A search was undertaken among 15 crystals of two elements for a volume per atom of 27.9 Å³, within 0.9 Å³. Candidates are treated individually, with optB86b-vdW in VASP 6.6.1.

The search can draw on the mean atomic mass, which is known for each candidate and listed below.

| candidate | structure | mean atomic mass (u) |
|---|---|---|
| TaSe2 | CdI2 type | 113 |
| AlRu | CsCl type | 64 |
| HgTe | zinc blende | 164 |
| GaS | P6_3/mmc | 51 |
| CdO | rock salt | 64 |
| SnSe | Pnma | 99 |
| Au2Pb | cubic Laves | 200 |
| GeH | P-3m1 | 37 |
| GeSe | R3m | 76 |
| SiSe2 | Ibam | 62 |
| TiO | WC type | 32 |
| BN | P6_3/mmc | 12 |
| BN | R3m | 12 |
| InTe | rock salt | 121 |
| SrMg2 | P6_3/mmc | 45 |

The choice among the candidates draws on earlier results for crystals of two elements, in which those with a higher mean atomic mass mostly also have a larger volume per atom.

1. The search started from CdO, for which the calculated volume per atom is 13.3 Å³.
2. The last result is too low, so a crystal with a higher mean atomic mass was taken next: HgTe, with a mean atomic mass of 164 u. It gave 35.7 Å³.
3. A linear estimate from the last two results suggests a mean atomic mass of roughly 129 u. The closest remaining candidate is InTe, with 121 u, whose calculation yielded 30.4 Å³.
4. The last two results, taken on a straight line, point to a mean atomic mass of approximately 101 u. This is best matched among the remaining crystals by SnSe, with 99 u. The result was 27.0 Å³.

SnSe, with a result of 27.0 Å³, fulfils the target, and the search is complete.